At what biaxial strain in the (0001) plane does the volume per atom of SnS2 (CdI2 type) reach 23.019 Å³, to within 0.050 Å³? We answer this with calculations using PBE+D3(BJ) in Quantum ESPRESSO. Only the settings -2, -1, 0, +1 and +2 % are open to calculation, and no values in between can be tried.

We begin at 0 % and obtain 22.503 Å³.

So far the value is too low. Physics gives a clear hint here: stretching a crystal usually gives it more volume. Following that hint, we move to +2 % and obtain 22.989 Å³. This is within the tolerance, and the search ends here after two runs.